Using r2SCAN in VASP, candidates from 13 crystals that contain indium are calculated one after another until one has a shear modulus of 149.15 GPa, within 3.00 GPa.

Candidates and their formation energy, known from earlier calculations:

| candidate | structure | formation energy (eV/atom) |
|---|---|---|
| InAlN2 | P3m1 | −0.78 |
| AlIn3N4 | P3m1 | −0.42 |
| In2SbAs | R3m | −0.29 |
| In4SbAs2P | P-42m | −0.32 |
| InAu2Sn | P-6m2 | −0.22 |
| InNiSn | half-Heusler | −0.21 |
| In4Sb3P | Pmm2 | −0.25 |
| Sc5InN6 | P4/mmm | −1.82 |
| Ga5InAs6 | P3m1 | −0.43 |
| AlGaIn2Sb4 | P-4m2 | −0.23 |
| AlIn2AsP2 | I-4m2 | −0.47 |
| AlGaInN3 | P6_3mc | −0.73 |
| YIn3 | Cu3Au type | −0.54 |

The choice is guided by earlier results for crystals that contain indium: where the formation energy is higher, the shear modulus is mostly lower. First: AlGaInN3, with a shear modulus of 89.31 GPa. That is too low, so a crystal with a lower formation energy is next: Sc5InN6, at −1.82 eV/atom. It gives 151.23 GPa. This is the crystal that was sought, and the search ends.